# Screening crystals that contain hafnium by volume per atom

I look for a volume per atom of 12.1 Å³, within 0.2 Å³, among 13 crystals that contain hafnium. The calculations are done with WC in SIESTA 5.4.2, one crystal at a time.

What I have to start with is the mean atomic mass of each candidate, listed below.

| candidate | mean atomic mass (u) |
|---|---|
| HfTi3O8 (C222) | 37.51 |
| Hf2TiSnO8 (I-42m) | 54.30 |
| HfTi3O8 (Cmmm) | 37.51 |
| ZrHfCo4SiGe3 (Amm2) | 75.14 |
| HfWO4 (Pmn2_1) | 71.05 |
| ZrHfSi2 (P2_1/m) | 81.47 |
| HfZn2 (cubic Laves) | 103.08 |
| HfO2 (fluorite) | 70.16 |
| ZrHfN2 (P4/mmm) | 74.43 |
| KLaHf2O6 (Amm2) | 63.10 |
| HfWO5 (Pmn2_1) | 63.19 |
| Zr3Hf5Si8 (Pm) | 86.93 |
| Zr2HfTiO8 (Cm) | 44.73 |

Within crystals that contain hafnium, earlier results point to a trend: the mean atomic mass and the volume per atom mostly increase together. I choose the next candidate with this in mind.

For ZrHfSi2, the first candidate, I find 17.1 Å³.

Since the value lies above the target, I choose a crystal with a lower mean atomic mass. This is HfTi3O8 (C222) (37.51 u), which gives 12.0 Å³.

This is close enough to the target of 12.1 Å³, so I stop here with this crystal after two runs.